Target: a density of 9.540 g/cm³ ± 0.010 g/cm³ for Co4CuRu (C2/m), by adjusting the strain along [100] under uniaxial stress. Calculations: MACE-MPA-0, MACE. Runs are only possible at the settings -2.4, -1.2, 0, +1.2 and +2.4 %.

At 0 %, the calculation gives 9.456 g/cm³. So far the result is too low. It is known that stretching a crystal usually lowers its density, so -2.4 % is the next setting to try. It gives 9.573 g/cm³. A linear estimate from the last two points puts the target near -1.7 %. We run at -1.2 %, the closest setting, and get 9.514 g/cm³. The closest result is 9.514 g/cm³ for -1.2 %, which is still outside the tolerance. Its neighbour setting gives a result on the other side of 9.540 g/cm³, so the target lies between -2.4 % and -1.2 %. A straight line through both results crosses the target at about -1.7 %.